The 8 candidates are crystals that contain carbon, and the aim is a density of 7.7 g/cm³ within 0.3 g/cm³. Calculations use PBE in VASP, one candidate per run.

The mean atomic mass of each candidate is already known and is listed below.

```
candidate,structure,mean atomic mass (u)
AlAgB4C4,P2/m,22.61
HfNb2CN2,I4/mmm,67.39
Ta2Nb4C3N3,Pm,67.63
TiSi3C4,P3m1,22.52
Hf2BC,R-3m,94.95
Hf2WCN2,P3m1,96.81
BaC2,I4/mmm,53.78
TiMo2Si2C5,R3m,35.60
```

The choice was guided by earlier results for crystals that contain carbon: where the mean atomic mass is higher, the density is mostly higher as well.

1. The first candidate is TiSi3C4, with a density of 3.4 g/cm³.
2. Too low. Next comes BaC2, whose mean atomic mass is higher (53.78 u). Result: 3.8 g/cm³.
3. Below target, so the next candidate has a higher mean atomic mass: Ta2Nb4C3N3 at 67.63 u, giving 10.0 g/cm³.
4. A straight line through the last two points meets the target at a mean atomic mass of about 62.49 u. HfNb2CN2 is taken as nearest, at 67.39 u, and gives 9.9 g/cm³.

Between 53.78 u and 67.39 u is where the mean atomic mass of the wanted crystal is expected to lie, according to the results obtained and the rule followed. No untried candidate is found there, so the search is ended without a match. Of the crystals computed, HfNb2CN2 came closest, at 9.9 g/cm³. In total, four runs were made.